## The biaxial strain in the (10-10) plane that gives Ga5InN6 (P31m) a chosen minimum direct gap

The task is to find the biaxial strain in the (10-10) plane that brings the minimum direct gap of Ga5InN6 (P31m) to 1.707 eV, within 0.020 eV. Each run uses RPBE in SIESTA 5.4.2. The calculations use crystal structures relaxed beforehand with another method, PBEsol. Runs are possible at -2, -1, 0, +1 and +2 % only.

The initial setting is 0 %, and the result is 1.599 eV. This is below the target. One run does not show which way to move, so a second run follows at +1 %. It gives 1.440 eV. A linear estimate from the last two runs puts the target near -0.7 %. The run at -1 %, the closest setting available, gives 1.658 eV. The value moved toward the target without reaching it. A run further on, at -2 %, gives 1.706 eV. This lies within the tolerance, so the search stops here.